# Screening crystals of space group C2/m for a target entropy at 298 K

Task: among 11 crystals of space group C2/m, find one with an entropy at 298 K of 27.3 J/(K·mol of atoms) ± 0.9 J/(K·mol of atoms). Each candidate is calculated separately with PBEsol in VASP.

For every candidate, the mean nearest-neighbour distance is already available from previous calculations and is listed below.

```
candidate   mean nearest-neighbour distance (Å)
CaMg2C3N6                                1.4931
TlBiTeSe                                 3.0556
NbSb2                                    2.8398
AlNi                                     2.4313
NbAs2                                    2.5976
La4SeSO4                                 2.5253
Al2InCu3O6                               1.8850
NbP2                                     2.4475
Mg3As2                                   2.6628
Ca6As2PI3                                2.9660
Na2LiCo3O6                               1.9923
```

Guide for the choice: in earlier results for crystals of space group C2/m, the entropy at 298 K was mostly higher where the mean nearest-neighbour distance was larger.

The calculation for Al2InCu3O6, the first candidate, yields 19.3 J/(K·mol of atoms). The result is below the target. We move to a larger mean nearest-neighbour distance and take AlNi (2.4313 Å), which gives 24.7 J/(K·mol of atoms). From the last two results, a linear estimate puts the target near a mean nearest-neighbour distance of 2.6943 Å. The next candidate is therefore Mg3As2, with 2.6628 Å. It gives 31.8 J/(K·mol of atoms). A straight line through the last two results puts the target at a mean nearest-neighbour distance of about 2.5161 Å. Nearest among the rest is La4SeSO4 (2.5253 Å), which gives 27.7 J/(K·mol of atoms). This crystal matches the target value 27.3 J/(K·mol of atoms), so the search stops after four runs.